**Screening crystals of space group Pm for a target effective electron mass**

Among 11 crystals of space group Pm, one with an effective electron mass of 2.68 mₑ, within 0.05 mₑ, is sought. The effective electron mass is obtained with PBEsol in VASP 6.6.1, one candidate per run. For each candidate, the band gap from earlier calculations is given below.

| candidate | band gap (eV) |
|---|---|
| Sc2AlGa4InAs8 | 0.48 |
| Al7InSb3As2P3 | 0.43 |
| TaNbP2O10 | 2.23 |
| MgSc2In2CdO8 | 1.64 |
| TiSn2Pb3O9 | 1.72 |
| Sc3Ga3In2N8 | 1.32 |
| Al2GaInSe5S | 0.70 |
| Ga3In2B3N8 | 0.37 |
| Al2GaBP2N2 | 0.77 |
| TaNbAs2O8 | 1.84 |
| SiGePbN4 | 0.48 |

In earlier results for crystals of space group Pm, the band gap and the effective electron mass mostly rise together: a larger band gap comes with a larger effective electron mass. This is used to select candidates.

1. The search starts with Al2GaInSe5S, which gives 0.26 mₑ.
2. Since the value is below the target, a crystal with a larger band gap is chosen next. This is TaNbP2O10 (2.23 eV), which gives 2.66 mₑ.

This crystal is the one that was looked for, and the search ends here.